The aim is to find the biaxial strain in the (11-20) plane at which AlCuO2 (P6_3/mmc) attains a maximum zone-centre phonon frequency without LO shift of 891 cm⁻¹ (tolerance 3 cm⁻¹). Calculations with PBEsol in the unnamed code are used to answer this. Only the settings -3.6, -2.4, -1.2 and 0 % are accessible to the calculations.

A first calculation is made at 0 %, with the result 835 cm⁻¹. An extreme setting was used for the first run, and the resulting value fell short of the target. The remaining settings all lie on one side of it. Of these, -2.4 % came next and gave 871 cm⁻¹. On a linear estimate from the last two runs, about -3.7 % is required. The run at -3.6 %, closest to this, gives 891 cm⁻¹. This lies within the tolerance, and the search ends here.